Determination of the strain along [0001] under uniaxial stress at which BN (wurtzite) attains a target uniaxial stress

The aim was to find the strain along [0001] under uniaxial stress for which the uniaxial stress of BN (wurtzite) equals -22.4 GPa to within 3.0 GPa. To this end, PBE calculations were run with CP2K. Calculations can be performed only at the following settings: -3, -1.5, +1.5 and +3 %.

The first run, at -1.5 %, gave -15.8 GPa.

So far the result is too high. It is known that more stretching needs more tensile stress. Accordingly, -3 % is chosen as the next setting, and -33.1 GPa is obtained.

No setting reaches the target within the tolerance. The target of -22.4 GPa lies between the results for the neighbouring settings -3 % and -1.5 %, but neither result is close enough. The closest is obtained with -1.5 %, at -15.8 GPa. A straight line between the two results reaches the target at about -2.1 %.